Here are 10 crystals that contain titanium. We want one whose effective electron mass comes to 0.58 mₑ, within 0.03 mₑ. Candidates are calculated one after another with PBEsol in VASP 6.6.1.

The following table shows the minimum direct gap of each candidate. These values come from earlier calculations.

| candidate | structure | minimum direct gap (eV) |
|---|---|---|
| HfTi2SnO8 | P2 | 3.15 |
| BaTi2SnO6 | Fm-3m | 1.57 |
| Hf3TiO8 | P-4m2 | 2.32 |
| Mg2TiSnO6 | R3 | 3.18 |
| TiSiGeN4 | Pm | 2.32 |
| Cs2TiAg2Se4 | P4_2/mcm | 1.59 |
| TiRhAs | half-Heusler | 1.78 |
| ZrTiGe2O6 | P4/mmm | 1.44 |
| TiO2 | P6_3/mmc | 3.30 |
| ZrHfTi2O8 | P422 | 3.01 |

The choice of candidates draws on a trend seen in crystals that contain titanium. There, a larger minimum direct gap mostly goes with a larger effective electron mass.

The search opens with HfTi2SnO8. Its effective electron mass is 1.23 mₑ. This is above the target. A candidate with a smaller minimum direct gap should help, and Hf3TiO8 has one, at 2.32 eV. Its result is 1.24 mₑ. Against expectation, the result for Hf3TiO8 drifts away from the target. So the minimum direct gap is only part of the picture. The search carries on. To bring the value down I need a smaller minimum direct gap, so I calculate Cs2TiAg2Se4 (1.59 eV) and find 0.89 mₑ. That is too high, so the next candidate should have a smaller minimum direct gap. The choice is ZrTiGe2O6, whose minimum direct gap is 1.44 eV. It gives 0.25 mₑ. Drawing a straight line through the last two results suggests a minimum direct gap of about 1.52 eV. Next is BaTi2SnO6, which comes nearest with 1.57 eV. It returns 0.59 mₑ. That makes this crystal the answer. It took five runs to find it.